From a set of 8 crystals of space group P6_3/mmc, a crystal with a maximum zone-centre phonon frequency without LO shift of 207.9 cm⁻¹ (tolerance 4.0 cm⁻¹) is sought. The calculations are carried out with vdW-DF-cx in SIESTA 5.4.2, for one candidate at a time. The volume per atom of each candidate is known from earlier calculations and is listed below.

```
candidate  volume per atom (Å³)
InSe                      29.62
InTe                      35.60
Rh                        13.71
NaNbSe2                   20.46
Na2MgHg                   25.19
Na3Sb                     29.93
MoS2                      17.57
InS                       26.37
```

Earlier results for crystals of space group P6_3/mmc show that those with a larger volume per atom mostly have a lower maximum zone-centre phonon frequency without LO shift. This trend guides the choice of the next candidate. For the first candidate, NaNbSe2, the calculation yields 312.6 cm⁻¹. With the value too high, InSe is chosen next for its larger volume per atom of 29.62 Å³. The calculation returns 228.4 cm⁻¹. The straight line defined by the last two results meets the target at a volume per atom of approximately 31.85 Å³. The next calculation is therefore for Na3Sb, whose volume per atom of 29.93 Å³ is the closest available, and it gives 206.0 cm⁻¹. The result is within the tolerance, and the search ends with this crystal.